Which of 11 crystals that contain rubidium reaches a formation energy of -0.7413 eV/atom, within 0.0700 eV/atom? To answer this, I computed the formation energy of one candidate at a time with PBEsol in ABINIT. Earlier calculations provide the volume per atom for each of the candidates. These values are collected in the table below.

| candidate | structure | volume per atom (Å³) |
|---|---|---|
| Rb2HgF4 | I4/mmm | 20.488 |
| RbHf2InO6 | P4/mmm | 14.839 |
| Rb2Se3 | Cmc2_1 | 32.390 |
| RbLiBrCl | R3m | 26.773 |
| CsRbTl2Cl6 | F-43m | 33.446 |
| RbNaTa2O6 | Amm2 | 12.592 |
| Rb2SnBr6 | Fm-3m | 33.464 |
| Rb2Au6P2IBr | P3m1 | 29.784 |
| CsRbZrCl6 | F-43m | 29.879 |
| RbWN2F | P4/mmm | 13.435 |
| CsRbSe3 | Cmc2_1 | 34.544 |

The choice of candidates was guided by earlier results for crystals that contain rubidium, in which a larger volume per atom was mostly accompanied by a higher formation energy. The first candidate was Rb2HgF4, for which I obtained a formation energy of -2.2144 eV/atom. With the result too low, I selected CsRbSe3, which has a larger volume per atom of 34.544 Å³. It yielded -0.8024 eV/atom. At -0.8024 eV/atom, the -0.7413 eV/atom target is met by CsRbSe3. In all, the search required two runs.